A crystal with a set longitudinal speed of sound, sought among crystals of space group P6/mmm

Among 12 crystals of space group P6/mmm, one with a longitudinal speed of sound of 5.6 km/s, within 0.2 km/s, is to be found. Candidates are calculated one at a time with MACE-MPA-0 in MACE. Values of mean nearest-neighbour distance from earlier calculations are given for each candidate in the table below.

| candidate | mean nearest-neighbour distance (Å) |
|---|---|
| GaCo3Ge2 | 2.42 |
| LaMg2Al3 | 2.91 |
| GaIr3Ge2 | 2.57 |
| VCo6Si6 | 2.36 |
| Y3ScB8 | 2.12 |
| CdRe3Ge2 | 2.63 |
| CdCo6Ge6 | 2.45 |
| NbCo6Ge6 | 2.44 |
| CaMg9Fe2 | 2.83 |
| GaRh3Ge2 | 2.55 |
| MgB2 | 2.00 |
| LaNi3B2 | 2.30 |

Among crystals of space group P6/mmm, a larger mean nearest-neighbour distance has mostly gone with a lower longitudinal speed of sound in earlier results. The choice is guided by this.

The first candidate is CdCo6Ge6, with a longitudinal speed of sound of 5.2 km/s.

Too low. Next comes VCo6Si6, whose mean nearest-neighbour distance is smaller (2.36 Å). Result: 7.1 km/s.

Linear estimate: a mean nearest-neighbour distance of about 2.43 Å. Nearest remaining candidate: NbCo6Ge6, at 2.44 Å. Result: 5.7 km/s.

With this, a crystal matching the target of 5.6 km/s is identified. The search ends here.